### Finding the pressure that gives TiSi2SnO8 (P3) a chosen lattice parameter a

Our target is a lattice parameter a of 5.10 Å for TiSi2SnO8 (P3), with a tolerance of 0.01 Å. The setting we vary is the pressure, and each run uses MACE-MPA-0 in MACE. Runs are limited to 0, 1.5, 3 and 4.5 GPa, and no other setting can be chosen.

Our first setting is 0 GPa. The result is 5.33 Å. The current value is too high. Since pressure usually shortens the lattice parameters, the next setting has to lie on the side that corrects this, which is 3 GPa. It gives 5.11 Å. The result is within the tolerance, which ends the search.